Using PET-OMat-S in UPET 0.3.1, I look for the pressure at which MgTi2O5 (Cmcm) reaches a density of 3.61 g/cm³, within 0.01 g/cm³. The settings I can compute are limited to 0, 3, 6 and 9 GPa.

Run one, at 6 GPa: 3.68 g/cm³.

Result so far: too high. It is known that pressure raises the density, which points to 0 GPa. That run gives 3.55 g/cm³.

The linear estimate from the last two runs is about 2.8 GPa. I run the closest setting, 3 GPa, and get 3.62 g/cm³.

That is within the tolerance, so the search ends here.